We look for the biaxial strain in the (0001) plane at which Zn2Sn3O8 (P6_3mc) has a density of 6.542 g/cm³, within 0.010 g/cm³, using rigid-ion Morse in LAMMPS. Only the settings -3, -2, -1 and 0 % are available for runs.

Starting at -2 %, we get 6.644 g/cm³. Because stretching a crystal usually lowers its density, a value that is too high calls for -1 % next. This run gives 6.582 g/cm³. From the last two runs, a linear estimate places the target at about -0.4 %. At 0 %, the nearest available setting, we obtain 6.521 g/cm³. No setting meets the target of 6.542 g/cm³. The neighbouring settings -1 % and 0 % give results on either side of it, but neither falls within the tolerance. The closer one is 0 %, with 6.521 g/cm³. A straight line between the two results reaches the target at about -0.3 %.

All of the runs mentioned so far are collected below in the order they were made.

| strain (%) | density (g/cm³) |
|---|---|
| -2 | 6.644 |
| -1 | 6.582 |
| 0 | 6.521 |